Target: a band gap of 3.446 eV for ZrHf2TiO8 (Cm), within 0.005 eV, reached by adjusting the biaxial strain in the (010) plane. Each run is an r2SCAN calculation in VASP. No settings other than -3, -2, -1 and 0 % are available for runs.

A first run at 0 % gives 3.345 eV. An extreme setting was used first and produced a result below the target. Only one side of the range is left to search. -2 % gave 3.409 eV.

The last two runs, joined by a straight line, point to about -3.2 %. At -3 %, the nearest available, 3.447 eV is obtained. With this, the target of 3.446 eV is matched within the tolerance. The search ends here.